We looked for the biaxial strain in the (001) plane at which the in-plane stress of Al2GaInSb2As2 (Pm) comes to 1.178 GPa, allowing a tolerance of 0.300 GPa. Each run used PBE in VASP. Bear in mind that we can only look at -2.4, -1.2, +1.2 and +2.4 %, since those are the settings for which runs can be done here.

At +2.4 %, the starting point, the result is 2.305 GPa.
The value so far is too high. Since more stretching needs more tensile stress, the next setting to try is −1.2 %, which gives −1.314 GPa.
A straight line through the last two runs reaches the target at about +1.3 %. The nearest available setting is +1.2 %, which gives 1.207 GPa.
That is close enough to the target of 1.178 GPa, and the search ends.